Using r2SCAN in the unnamed plane-wave code, we search for the share of Ba replaced by Ca at which the density of Ba3SrNb2O9 (P-3m1) lies within 0.1 g/cm³ of 4.5 g/cm³. We are restricted to the settings 0, 33.3, 66.7 and 100 %, and no other runs can be performed.

Starting at 33.3 %, we find 5.3 g/cm³. We are above the target and do not yet know the direction to move in, so we calculate at 100 % as well and get 4.0 g/cm³.

A linear estimate from the last two points puts the target at roughly 74 %, so the next run is at 66.7 %, the nearest setting we can use. It yields 4.5 g/cm³. The result lies within the tolerance, and the search for 4.5 g/cm³ is complete after three runs.